Among 14 crystals that contain phosphorus, one with a shear modulus of 316 GPa within 6 GPa is sought. PET-MAD-S 1.6 calculations in UPET treat one candidate at a time. The table lists the volume per atom of every candidate, taken from earlier calculations.

```
candidate,structure,volume per atom (Å³)
ZnBeGeSnP4,Aem2,20.081
Sb4As2PNF2,Cm,22.974
Zn6As3P,R-3m,19.500
Zr2Ge2PBr,P4mm,18.995
Cu2PBr,R3m,19.520
BP,zinc blende,11.700
Al4GaAs2P3,Imm2,21.416
B8PN7,Cm,6.523
Ga2In3SbAsP3,Pm,25.713
Ga4InAsP4,R3m,21.825
Cu4SiSn3P8,C2,20.155
TaNb3As4P4,Cm,17.174
Al2In3P5,Imm2,23.490
Ge3Sn3P5N3,P-6,20.326
```

In earlier results for crystals that contain phosphorus, those whose volume per atom is larger mostly have a lower shear modulus. The selection follows this rule, restricted to crystals that contain phosphorus. The first candidate is Ga4InAsP4, with a shear modulus of 43 GPa. Too low: the search moves to a smaller volume per atom, choosing B8PN7 (6.523 Å³). The result is 318 GPa. The value lies within the tolerance, so this crystal is the answer to the search.